Finding the share of Pt replaced by Pd at which Pt2SiGe (Pmc2_1) reaches a target lattice parameter a

At which share of Pt replaced by Pd does the lattice parameter a of Pt2SiGe (Pmc2_1) reach 3.645 Å, within 0.008 Å? Calculations with PET-MAD-S 1.6 in UPET are used to find it. Only the settings 0, 25, 50, 75 and 100 % are available for runs.

The search begins at 50 %, which gives 3.581 Å. Since one run cannot show the direction, and the value is below the target, the next run is at 100 %. It yields 3.483 Å.

A linear estimate from the last two runs puts the target near 17 %. The next run is at 25 %, the closest setting available, and gives 3.613 Å. From the last two runs, a linear estimate gives roughly 7 %. The closest setting that can be used is 0 %. It yields 3.641 Å. That meets the target of 3.645 Å. Search complete.